Among 15 crystals of space group C2, the aim is to find a crystal with a formation energy of −2.16 eV/atom, within 0.20 eV/atom. Each candidate is calculated in turn, using r2SCAN in the unnamed code.

The following table lists the known mean atomic mass of each candidate.

```
candidate    mean atomic mass (u)
Al2Ag2SeS3                  55.61
Rb4Ni3Pd3S8                 60.76
Mg3ZnTe2Se2                 68.93
Al2Cu2SeS3                  44.53
Zr4Se7S                     79.15
SiGe3O8                     31.16
LuYSi2O7                    39.28
Au4N3Cl3                    93.63
Nb6SiC2O3                   54.80
Sn9Pb                      127.56
Lu4SO5                      81.19
Au4Br3N3                   106.96
TiSi2O6                     22.23
Ti3MoSi2C6                  30.65
Ag5Sn                      109.68
```

In earlier results for crystals of space group C2, crystals whose mean atomic mass is higher mostly have a formation energy that is higher, which serves as a guide for the selection. The first candidate is Rb4Ni3Pd3S8, whose formation energy comes out as −0.89 eV/atom. This is too high, so the next candidate should have a lower mean atomic mass. The choice is SiGe3O8, whose mean atomic mass is 31.16 u, and it gives −2.06 eV/atom. The result matches the target of −2.16 eV/atom within the tolerance, so the search stops with this crystal.